A value of the share of Br replaced by Cl is looked for at which the density of LiBr (rock salt) lies within 0.1 g/cm³ of 3.3 g/cm³. The calculations are done in Quantum ESPRESSO 7.5 with PBEsol. The choice of settings is limited, since a run can be set up only at 0, 25, 50, 75 and 100 %.

To begin with, a calculation is made at 75 %. It gives 2.6 g/cm³. So far the value is too low. One run is not enough to show which way to go, so the calculation is repeated at 50 %, giving 3.0 g/cm³. A linear estimate from the last two runs puts the target at about 31 %. Since the nearest setting that can be used is 25 %, the next run is made there. It gives 3.3 g/cm³. The difference from the target, 3.3 g/cm³, is now within the tolerance, so the search can be ended.